The question is which of 9 crystals of three elements reaches a minimum direct gap of 4.0 eV within 0.2 eV. Each candidate gets its own r2SCAN+D3(BJ) calculation in VASP. I used structures relaxed with PBE as input for these calculations.

Each candidate is listed with its mean atomic mass, known beforehand.

```
candidate         mean atomic mass (u)
In3AsP2 (C222)                      80
GaInN2 (R3m)                        53
CdSO4 (Pmn2_1)                      35
CaCO3 (Pnma)                        20
Li2CO3 (C2/c)                       12
Ca2I2O (Cmmm)                       70
Al2B3Sb5 (I-4m2)                    70
NaHO (Cmcm)                         13
Cd6HgTe7 (R3m)                     126
```

Among crystals of three elements, a higher mean atomic mass has mostly gone with a smaller minimum direct gap in earlier results, so I let that guide which candidate to try.

The first candidate is Cd6HgTe7, and its minimum direct gap comes out as 0.6 eV.

The result is too low. Next is Ca2I2O, whose mean atomic mass is lower at 70 u, and it gives 2.8 eV.

Going by a straight line through the last two results, the target lies near a mean atomic mass of 39 u. The closest remaining candidate is CdSO4, at 35 u, which gives 3.9 eV.

So this is the one, found after three runs.